A target band gap among crystals of space group Pm

This search looks for a crystal with a band gap of 3.338 eV, within 0.080 eV, among 13 crystals of space group Pm. The band gap is calculated with HSE06@PBE in GPAW, one candidate at a time. The crystal structures were relaxed beforehand with PBEsol.

The mean atomic mass of every candidate is already known and is listed below.

```
candidate,mean atomic mass (u)
Zn4Te3Se,90.41
Zr2Si2GeSnN8,38.72
Zr3Si3N8,33.57
Zn6WTeN8,50.99
Al4GaIn3As2P6,53.61
Si2SnPbO8,42.51
Cs5RbAu2Ge8,107.81
AlGaIn6P8,64.59
Rb2Se2SN2O3,43.69
Be3CdO4,25.43
Zn3CdTe4,102.37
Si5Ge,35.51
Ag5PS4ICl,71.74
```

Among crystals of space group Pm, a higher mean atomic mass mostly goes with a smaller band gap. The search uses this to choose the next candidate.

Candidate one is Zr2Si2GeSnN8. It yields 2.678 eV. Since the value is too low, the next crystal needs a lower mean atomic mass. Be3CdO4 has a mean atomic mass of 25.43 u. Its calculated value is 3.395 eV. The sought crystal has been found. No further candidates are checked.